Tuning the formation energy of Ga4Bi2SbP (I-42m) through the share of Ga replaced by Al

We want the share of Ga replaced by Al at which Ga4Bi2SbP (I-42m) has a formation energy of -0.071 eV/atom, give or take 0.002 eV/atom. To find it we run PBEsol calculations with VASP 6.6.1. We're limited here, because the only settings available for a run are 0, 25, 50, 75 and 100 %.

We start at 0 %, which gives -0.057 eV/atom. The first run lay at the limit of the available settings, and its value is too high. Of the settings left, 50 % is taken next. The result is -0.062 eV/atom. We're heading in the right direction, just not far enough yet. Going on to 75 % gives -0.068 eV/atom. Right direction, not enough distance, so we push on to 100 %, which gives -0.076 eV/atom. Here the search ends without a setting that works. The target of -0.071 eV/atom lies between the results for 75 % and 100 %, which are neighbours among the available settings, but neither result is within the tolerance. The closer of the two is 75 %, with -0.068 eV/atom, and a straight line between the two results would reach the target at about 84 %.